At which share of Sn replaced by Hf does the lattice parameter a of SnO2 (rutile) come to 4.7913 Å, give or take 0.0010 Å? We answer this with PBEsol runs in ABINIT 10.8.3. The available settings are limited to 0, 25, 50, 75 and 100 %, and the answer must be sought among these.

We started at 0 % and got 4.7775 Å. Since the first run already used an extreme setting and its value was too low, the search can only move one way. 50 % is next and gives 4.7947 Å.

0 % and 50 % enclose the target. Trying 25 %, which sits between them, gives 4.7894 Å. The target of 4.7913 Å falls between the results for 25 % and 50 %, two neighbouring settings, but neither is within the tolerance. The closest is 25 %, at 4.7894 Å. A straight line between the two results reaches 4.7913 Å at about 34 %.